To identify which of 9 crystals of space group I4/mcm had a formation energy of -3.3817 eV/atom within 0.1000 eV/atom, the candidates were calculated individually with PBE in CP2K. The following table gives the mean atomic mass of each candidate, which was known before the search began.

```
candidate  mean atomic mass (u)
Ba3TiO5                    60.0
Ba3HfO5                    74.5
CdPbS2                     95.9
PbS2                       90.4
Al3Mo5                     70.1
CaOsO3                     55.7
NaInTe2                    98.3
LaScO3                     46.4
Nb5Ge3                     85.3
```

For crystals of space group I4/mcm, previous results indicated that the mean atomic mass and the formation energy mostly rose together, those with a higher mean atomic mass having a higher formation energy. This informed the selection.

1. CaOsO3 was calculated first, and its formation energy was found to be -1.6945 eV/atom.
2. The value lay above the target, so the search moved to a lower mean atomic mass. For LaScO3, with 46.4 u, the calculation gave -3.4470 eV/atom.

The crystal was therefore the one sought, and the search concluded.